The question is simple to state: what strain along [0001] under uniaxial stress gives Ga3As2N (P3m1) a uniaxial stress of 1.23 GPa, to within 0.10 GPa? Calculations with MACE-MPA-0 in MACE 0.3.16 provide the answer. For this question, I am limited to -1, -0.5, +0.5 and +1 %.

A run at −0.5 % comes first, and it yields −0.60 GPa.

My result is too low at this point. Since more stretching needs more tensile stress, the next setting should be +0.5 %. It gives 0.58 GPa.

Fitting a straight line through the two latest runs, I estimate +1.05 %. At +1 %, the closest setting available, the value is 1.16 GPa.

This is within the tolerance, so the search ends here.